Using PET-MAD-S 1.6 in UPET 0.3.1, I searched for the biaxial strain in the (110) plane at which the calculated in-plane stress of Ti2C (Fd-3m) equals -4.919 GPa to within 0.500 GPa. Calculations can be carried out only at the following settings: -1.6, -0.8, +0.8 and +1.6 %.

I started the search at -0.8 %, which gave -2.494 GPa. Given that more stretching needs more tensile stress, and that the value so far was too high, the appropriate next setting was -1.6 %. At this setting I found -4.863 GPa. The result agrees with the target within the tolerance, and the search was complete after two runs.